The biaxial strain in its plane is varied for Sb2Te3 (single layer). The aim is an electron affinity of 5.03 eV, with a tolerance of 0.05 eV. VASP computes each run with r2SCAN+D3(BJ). The structures used here come from a relaxation with PBEsol. Only the following settings can be computed: 0, +1.5, +3 and +6 %.

First run: at 0 %, the value is 4.06 eV. An extreme setting was tried first. The value there is too low. Only one direction is left open. Setting +3 % is run next. It yields 4.59 eV. A straight line through the last two runs reaches the target at about +5.5 %. The nearest available setting is +6 %. It gives 5.06 eV. The target of 5.03 eV is met within the tolerance. The search stops here.